Finding the thickness of a hydrogen-capped film with (010) faces that gives Si3Sn (Fmm2) a chosen minimum direct gap

My aim was to find the thickness of a hydrogen-capped film with (010) faces for which the minimum direct gap of Si3Sn (Fmm2) comes to 1.787 eV with an accuracy of 0.070 eV. I did this with PBEsol in Quantum ESPRESSO. I could only run the calculations at 4.8, 9.6, 14.4 and 19.2 Å.

At 9.6 Å, where I began, the value came out as 0.868 eV. The value was below the target, but with only one run I did not know in which direction to change the setting. I therefore tried 4.8 Å next and got 1.828 eV. Because this result is within the tolerance of the target, I did not need any further runs.